For Si3Ge2Sn (P3m1), we look for the biaxial strain in the (0001) plane that brings the volume per atom to 23.47 Å³, to within 0.03 Å³, using PET-MAD-S 1.6 calculations in UPET 0.3.1. The available settings are limited to -0.5, 0, +0.5 and +1 %.

At +1 %, the first result is 23.64 Å³. 0 % comes next, because the value is too high and stretching a crystal usually gives it more volume. This run gives 23.29 Å³.

Using a straight line through the two latest runs, the estimate is about +0.51 %. The nearest setting available is +0.5 %. Result: 23.47 Å³. That falls within tolerance, which finishes the search in three runs.